### Finding the biaxial strain in the (001) plane at which Zn2Al3GaO8 (Cm) reaches a set band gap

This search looks for the biaxial strain in the (001) plane that gives Zn2Al3GaO8 (Cm) a band gap of 2.17 eV, within 0.02 eV. All runs use PBE in VASP 6.6.1. The available settings are -1.5, -0.75, 0, +0.75 and +1.5 %. No others can be run.

The search starts at 0 %, which gives 2.20 eV. The value lies above the target. A second run at −1.5 % should show the direction. It gives 2.25 eV.

Drawing a straight line through the two latest runs points to about +0.90 %. So the next run is at +0.75 %, which gives 2.12 eV. Result: no available setting fits. The target of 2.17 eV falls between 0 % and +0.75 %. Neither result is within the tolerance. Best result: 0 %, with 2.20 eV. A straight line between the two would hit the target near +0.28 %.